We search for the biaxial strain in the (010) plane that brings the density of Fe2CoNi3Pd2 (C2/m) to 9.32 g/cm³. The tolerance is 0.02 g/cm³. All runs use SevenNet-0 in SevenNet. The settings available for runs are -0.8, 0, +0.8 and +1.6 %, and no others.

At 0 %, the first run yields 9.56 g/cm³.

The current value is too high. The next setting follows from physics, because stretching a crystal usually lowers its density. We choose +1.6 %. It yields 9.33 g/cm³.

This result meets the target. The search stops after two runs.